A volume per atom of 24.39 Å³, within 0.05 Å³, is targeted for AlInP2 (P3m1) by varying the biaxial strain in the (0001) plane. All runs were made in tblite 0.8.0 with GFN1-xTB. Calculations can be carried out at -1.6, -0.8, 0, +0.8 and +1.6 % only.

Starting at 0 %, the result is 23.81 Å³. The value so far is too low. Since stretching a crystal usually gives it more volume, the next run uses +0.8 %, which gives 24.09 Å³. A straight line through the last two runs reaches the target at about +1.66 %. The nearest available setting is +1.6 %, which gives 24.36 Å³. The target of 24.39 Å³ is thus met within tolerance, and the search stops here.